Thickness of a film with (010) faces as a route to a target mean nearest-neighbour distance in Zn2CdO3 (Imm2)

Calculations with SevenNet-0 in SevenNet 0.13.0 are used to find at which thickness of a film with (010) faces the mean nearest-neighbour distance of Zn2CdO3 (Imm2) comes to 2.0054 Å, within 0.0030 Å. Runs could be performed at 5.1, 10.2, 15.3 and 20.4 Å and at no other settings.

Starting at 20.4 Å, the value obtained is 2.0143 Å.

With the first run placed at the extreme end of the range and its result too high, the search could only move in one direction. 15.3 Å was therefore tried next, giving 2.0068 Å. Since this is within the tolerance of the target value, the search was complete after two runs.